We searched for the share of Cl replaced by Br at which the density of Cs6Cl4O (R-3c) equals 4.031 g/cm³ to within 0.008 g/cm³. All runs used PBEsol as implemented in the unnamed code. The calculations are limited to 0, 25, 62.5, 75 and 100 %.

The starting point was 100 %, which gave 4.127 g/cm³. The search began at an extreme setting. That run gave a value above the target. All remaining candidates therefore lie on one side. The next run, at 62.5 %, gives 4.032 g/cm³. This lies within the tolerance of the target value. No further runs are needed.